In this exercise we search among 10 crystals of space group R3m for one whose minimum direct gap is 0.902 eV within 0.060 eV. Each candidate is calculated in turn with PBE in GPAW.

From earlier calculations we have the formation energy for each candidate. These values are shown below.

| candidate | formation energy (eV/atom) |
|---|---|
| TiInCN | -0.0453 |
| ScAlAs2 | -0.6294 |
| NaSbTeSe | -0.5451 |
| TiGe2SnO6 | -1.7487 |
| ScAlSb2 | -0.2738 |
| ScAlBi2 | -0.0514 |
| GeSn3TeS7 | -0.2722 |
| ZnBeTeSe | -0.5609 |
| AlIn3AsP3 | -0.3280 |
| YAlN2 | -1.1344 |

Earlier results for crystals of space group R3m show that formation energy and minimum direct gap mostly move in opposite directions, so that a higher formation energy tends to go with a smaller value of minimum direct gap. We use this to guide the choice among the candidates. First we calculate YAlN2 and obtain a minimum direct gap of 2.405 eV. The value lies above the target, so the next candidate should have a higher formation energy. We take TiInCN, with -0.0453 eV/atom, and obtain 0.861 eV. This is the crystal we were looking for, and it took two runs to find it.